# Finding the share of Nb replaced by W that gives NbVC (P3m1) the lattice parameter a we want

Our task is to find the share of Nb replaced by W at which NbVC (P3m1) has a lattice parameter a of 2.9859 Å, within 0.0020 Å. We shall do this by running r2SCAN calculations in VASP. Each calculation has to use one of the settings listed here: 0, 33.3, 66.7 and 100 %.

Our first calculation is at 100 %. The result is 2.9716 Å. Because the first run was already at an extreme setting and came out too low, only settings in the other direction remain. We therefore move to 66.7 %, which gives 2.9862 Å. The result is close enough to the target value of 2.9859 Å, so no further runs are needed.